### AlGaIn2As4 (Cm): adjusting the share of As replaced by P to reach a given band gap

Using GPAW and HSE06@PBE, we look for the share of As replaced by P at which the calculated band gap of AlGaIn2As4 (Cm) equals 1.07 eV, allowing a deviation of 0.06 eV. The structures entering these calculations come from an earlier relaxation with PBEsol. The set of possible settings is fixed: runs can be made at 0, 25, 75 and 100 %, but not at any other value.

A first run at 75 % gives a value of 1.82 eV.

Because the result is too high and a single run says nothing about the direction, we add a run at 100 %. The result is 2.05 eV.

Because the result moved away from the target, we switch to the opposite side and run at 25 %, which gives 1.22 eV.

The linear estimate based on the last two runs is about 11 %. Since 0 % is the nearest setting we have, we run there and find 0.94 eV.

No available setting meets the target of 1.07 eV. It lies between the results for the neighbouring settings 0 % and 25 %, yet both miss it by more than the tolerance allows. Of these, 0 % comes closest with 0.94 eV, while linear interpolation between them places the target at roughly 12 %.